## Searching crystals of space group P6_3/mmc for a crystal with a chosen maximum zone-centre phonon frequency without LO shift

Calculations with r2SCAN in the unnamed plane-wave code, one candidate at a time, are used to find which of 11 crystals of space group P6_3/mmc has a maximum zone-centre phonon frequency without LO shift of 425 cm⁻¹, allowing 10 cm⁻¹.

Each candidate comes with a known mean atomic mass, collected in the table below.

| candidate | mean atomic mass (u) |
|---|---|
| Zr2RuSi | 77.9 |
| MnAl2Si | 34.2 |
| Nb2SbC | 79.9 |
| MoP | 63.5 |
| CuScO2 | 35.1 |
| Al3Ir | 68.3 |
| LiGePb | 95.6 |
| LiAuGe | 92.2 |
| Li3P | 12.9 |
| Nb2PC | 57.2 |
| Nb2AsC | 68.2 |

In earlier calculations on crystals of space group P6_3/mmc, a higher mean atomic mass has mostly been accompanied by a lower maximum zone-centre phonon frequency without LO shift, which gives the search a sensible direction.

1. The search starts with CuScO2, which gives 746 cm⁻¹.
2. Since the value is above the target, the search moves to a crystal with a higher mean atomic mass, namely LiGePb (95.6 u), which gives 286 cm⁻¹.
3. A linear estimate places the target at a mean atomic mass of around 77.3 u, so the next candidate is Zr2RuSi, whose mean atomic mass is 77.9 u. It gives 386 cm⁻¹.
4. Following a straight line through the last two points leads to a mean atomic mass of about 71.0 u. The best match left is Al3Ir, with 68.3 u, and the calculation returns 421 cm⁻¹.

This is within the tolerance of the target value, so this crystal is the answer.